We want a crystal with a shear modulus of 18.87 GPa, within 3.00 GPa, from a list of 11 crystals of three elements. Method: PET-OMat-S, program: UPET, one candidate per run. Below is the mean nearest-neighbour distance per candidate, as found in earlier calculations.

```
candidate	structure	mean nearest-neighbour distance (Å)
Mn3Zn2Tl	P4/mmm	2.69
ZrHf5N6	P2/m	2.25
Si3Ge10Sn3	Imm2	2.47
BaHfSb2	I4/mmm	3.16
Os4Si3Ge	R3	2.39
LiFeN	P6_3mc	1.93
WMoO6	Cmmm	1.91
Ga5InAs6	P3m1	2.50
RuSbAs	Pmn2_1	2.54
ScGa2N3	P3m1	1.99
Pd2SiGe	Pmn2_1	2.50
```

Earlier results for crystals of three elements show that those with a larger mean nearest-neighbour distance mostly have a lower shear modulus, which helps pick the next candidate.

1. The first run is RuSbAs, giving 77.86 GPa.
2. Too high, so we chose BaHfSb2, with a larger mean nearest-neighbour distance of 3.16 Å. It gives 18.25 GPa.

This is the crystal we were looking for, found after two runs.